A lattice parameter c of 6.7297 Å, within 0.0300 Å, was sought for CdS (wurtzite) by varying the share of Cd replaced by Zn. All runs were performed with PBE in VASP 6.6.1. Results can be obtained at 0, 16.7, 66.7, 83.3 and 100 %, and at no other settings.

The first run, at 66.7 %, gave 6.4636 Å. As the value was too low and the direction of change was not yet known, a second run was made at 16.7 %. It gave 6.7453 Å. The target of 6.7297 Å was thus met within the tolerance, and no further runs were made.